**Finding the pressure at which BaO (rock salt) reaches the wanted lattice parameter a**

The task is to find the pressure giving BaO (rock salt) a lattice parameter a of 5.33 Å, to within 0.01 Å. Runs are done with PBEsol in the unnamed plane-wave code. The available settings are limited to 0, 2, 4 and 8 GPa.

At 0 GPa, the first run gives 5.49 Å. So far the result is too high, and pressure usually shortens the lattice parameters. The search therefore moves to 4 GPa, giving 5.41 Å. By a straight line through the last two points, the target lies near 8.0 GPa. At 8 GPa, the closest available, the result is 5.34 Å. The result meets the target of 5.33 Å within tolerance, and the search is complete.